**Finding the pressure that gives Si (diamond) the right bulk modulus**

At what pressure does Si (diamond) arrive at a bulk modulus of 94.2 GPa, give or take 0.8 GPa? The search below answers this with PBEsol calculations in Quantum ESPRESSO. Runs are available at 0, 1, 2 and 4 GPa and at no other settings.

The search begins at 4 GPa, where the result is 110.4 GPa. The search began at the edge of the range, where the result turned out too high. That narrowed the options to settings on one side only, and the following run, with 1 GPa, gives 98.1 GPa. On a linear estimate, the target lies at about 0.0 GPa. The nearest setting that can be used is 0 GPa, and it gives 93.8 GPa. This is within the tolerance of the target value, so no further runs are needed.

The following table brings all of the runs together, keeping the order in which they were done.

```
pressure (GPa)  bulk modulus (GPa)
4                            110.4
1                             98.1
0                             93.8
```